Which of 9 crystals that contain scandium has a formation energy of -2.561 eV/atom, within 0.100 eV/atom? We calculate the formation energy one candidate at a time with MACE-MPA-0 in MACE. We start from the mean nearest-neighbour distance of each candidate, known from earlier calculations:

```
candidate   structure  mean nearest-neighbour distance (Å)
La2ScAlO6        I4/m                               2.0491
Sc2InP3         P-6m2                               2.6768
Sc2ZrO5        Cmc2_1                               2.0611
CuScO2         P4/mmm                               2.0466
YSc3AlGaN6         C2                               2.1251
Y2ScAlO6       P4/mmm                               2.0489
Sc10Si3Ge3      P-62m                               2.7597
LaSc2BiO6         R32                               2.1570
RbScTi2O6       I-42m                               2.0730
```

Earlier results for crystals that contain scandium point to a trend. A larger mean nearest-neighbour distance mostly comes with a higher formation energy, so we pick candidates accordingly.

For Sc10Si3Ge3, the first crystal calculated, the formation energy is -0.808 eV/atom. That result is too high, so a crystal with a smaller mean nearest-neighbour distance comes next: LaSc2BiO6, whose mean nearest-neighbour distance is 2.1570 Å. It gives -3.048 eV/atom. The result is below the target, which points to a crystal with a larger mean nearest-neighbour distance. For Sc2InP3, with a mean nearest-neighbour distance of 2.6768 Å, the value obtained is -0.847 eV/atom. The search ends here without a match. Going by the results so far and the rule that guided the search, the crystal we want should have a mean nearest-neighbour distance between 2.1570 Å and 2.6768 Å, but none of the untried candidates falls in that range. The closest result came from LaSc2BiO6, at -3.048 eV/atom.